Among 8 crystals that contain hafnium, we search for one with a band gap of 2.781 eV within 0.100 eV, calculating each candidate separately with AM05 in ABINIT 10.8.3. All structures used here had first been relaxed with r2SCAN. The mean atomic mass is already known for each candidate and is listed in the table below.

| candidate | structure | mean atomic mass (u) |
|---|---|---|
| Ba2ZrHfO6 | Fm-3m | 64.0 |
| HfNbCr2Mo4 | P4/mmm | 94.9 |
| HfTaSi | P3_212 | 129.2 |
| HfSnO4 | P4/mmm | 60.2 |
| HfTiPb3O7 | I4mm | 80.0 |
| ZrHfSnO6 | P3m1 | 53.8 |
| HfSiGe | Fdd2 | 93.1 |
| HfWN2 | P-6 | 97.6 |

Earlier results for crystals that contain hafnium show that those with a higher mean atomic mass mostly have a smaller band gap. This was used to guide the choice of the next candidate.

Starting with HfWN2, the calculated band gap is 0.000 eV.

This is too low, so a crystal with a lower mean atomic mass is next: ZrHfSnO6, whose mean atomic mass is 53.8 u. It gives 2.738 eV.

This crystal is therefore the one the search was looking for.